**Setting the uniaxial stress of Ge (diamond) by strain along [111] under uniaxial stress**

The uniaxial stress of Ge (diamond) depends on the strain along [111] under uniaxial stress. Target: -1.814 GPa, tolerance 0.400 GPa. Each run is an rSCAN calculation in VASP 6.6.1. The calculations cover -2.4, -1.2, +1.2 and +2.4 %. No other settings are available.

We begin at +2.4 % and get 3.462 GPa. Current result: too high. From physics, more stretching needs more tensile stress. So the search moves to +1.2 %. Result: 1.784 GPa. By a straight line through the last two results, the target lies at about -1.4 %. Closest setting: -1.2 %. It gives -1.863 GPa. That meets the target of -1.814 GPa within the tolerance. No further runs are needed.

Run log, in chronological order:

| strain (%) | uniaxial stress (GPa) |
|---|---|
| 2.4 | 3.462 |
| 1.2 | 1.784 |
| -1.2 | -1.863 |